We looked for the biaxial strain in the (001) plane that brings the mean nearest-neighbour distance of HfTiSiGe (Pm) to 2.5562 Å, with a tolerance of 0.0020 Å, using r2SCAN in the unnamed plane-wave code. Only the settings -3, -2, -1 and 0 % were possible for the runs.

The run at -2 % comes out at 2.5239 Å. Our current value is too low. From physics we expect that stretching a crystal usually moves its atoms apart. Following that, we chose -1 %, and it gave 2.5394 Å. Drawing a straight line through the last two results puts the target near +0.1 %, so we ran the closest available setting, 0 %, and got 2.5559 Å. This is close enough to 2.5562 Å, and we are done after three runs.